Among 12 crystals that contain gallium, we look for a minimum optical phonon frequency of 56 cm⁻¹, within 5 cm⁻¹, and run PBEsol in VASP 6.6.1 on one candidate at a time.

Each candidate already has a calculated bulk modulus, shown in the table.

| candidate | structure | bulk modulus (GPa) |
|---|---|---|
| AlGaO3 | R3m | 215.3 |
| ZnGaAu | half-Heusler | 97.2 |
| Al2GaSb2As | I-4m2 | 58.4 |
| ZnGa2S4 | I-4 | 48.4 |
| AlGa4InP6 | R3 | 81.2 |
| ScAl2GaN4 | I-4 | 180.8 |
| Ga5SbAs2P2 | Imm2 | 70.4 |
| Al2GaSb2P | P3m1 | 60.5 |
| GaIn2Cu3O6 | C2/m | 144.3 |
| GaInS3 | R32 | 86.6 |
| Ti3Ga | P6_3/mmc | 127.5 |
| Al2GaAsP2 | Cm | 81.0 |

The choice follows a trend in earlier results for crystals that contain gallium: a higher bulk modulus usually comes with a higher minimum optical phonon frequency.

1. The search starts with ZnGaAu and yields 146 cm⁻¹.
2. Too high. The next candidate, Al2GaSb2As, has a lower bulk modulus (58.4 GPa) and yields 55 cm⁻¹.

With this result the search finds its crystal and stops after two runs.